**Finding the share of N replaced by As that gives GaN (wurtzite) a chosen lattice parameter a**

Our target is a lattice parameter a of 3.90 Å for GaN (wurtzite), with a tolerance of 0.03 Å. The setting we vary is the share of N replaced by As, and each run uses r2SCAN in the unnamed code. In this workflow the setting can take the values 0, 33.3, 50, 83.3 and 100 % and nothing in between.

Our first setting is 33.3 %. The result is 3.45 Å.

The value is too low. With only one run we cannot tell the direction, so we try 83.3 % next and get 3.85 Å.

The result moved toward the target without reaching it, so the next run goes further, to 100 %, and gives 3.99 Å.

Since 83.3 % and 100 % are neighbours and their results enclose 3.90 Å without either being within the tolerance, no available setting satisfies the criterion. The closest result, 3.85 Å, comes from 83.3 %. A straight line drawn between the two results meets the target at about 89 %.